## Finding a crystal with a set surface energy among films with (111) faces

Candidates: 12 films with (111) faces. Wanted: a surface energy of 0.963 J/m², allowing 0.090 J/m². Each is calculated in turn with r2SCAN in VASP. Table of mean nearest-neighbour distances for the candidates, taken from earlier calculations:

```
candidate	crystal structure	film	mean nearest-neighbour distance (Å)
CuAu3(111)	Cu3Au type	11.5 Å	2.78
Cs2SnCl6(111)	Fm-3m	11.9 Å	2.72
Cr(111)	bcc	8.9 Å	2.29
Cd3Ni(111)	Cu3Au type	9.5 Å	2.76
IrSi2(111)	fluorite	16.4 Å	2.43
Sr(111)	bcc	5.4 Å	3.90
Ni2Si(111)	antifluorite	6.1 Å	2.24
Ni3Sn(111)	Cu3Au type	4.2 Å	2.47
MgAg3(111)	Cu3Au type	9.4 Å	2.87
Cs2SnBr6(111)	Fm-3m	18.7 Å	2.90
Rh(111)	fcc	6.6 Å	2.64
Mg2Si(111)	antifluorite	7.3 Å	2.70
```

Earlier results for films with (111) faces show that those with a larger mean nearest-neighbour distance mostly have a lower surface energy. Used this to choose the next candidate.

For Sr(111), taken first, the calculated surface energy is 0.409 J/m².

Since the last result is too low, tried Cs2SnBr6(111) (a smaller mean nearest-neighbour distance, 2.90 Å) and got 0.080 J/m².

The result for Cs2SnBr6(111) moved away from the target, against the rule of thumb, so mean nearest-neighbour distance is not all that counts. Carrying on. Result below target. Next candidate Ni3Sn(111), whose mean nearest-neighbour distance of 2.47 Å is smaller. It gives 1.493 J/m².

A straight line through the last two results puts the target at a mean nearest-neighbour distance of about 2.63 Å. Nearest of those left is Rh(111), at 2.64 Å, and it gives 2.223 J/m².

This went the wrong way. Rh(111) does not follow the rule, so there is more to it than the mean nearest-neighbour distance. Search continues. Since the last result is too high, tried MgAg3(111) (a larger mean nearest-neighbour distance, 2.87 Å) and got 0.925 J/m².

Match found: this is the crystal that was looked for. Search closed.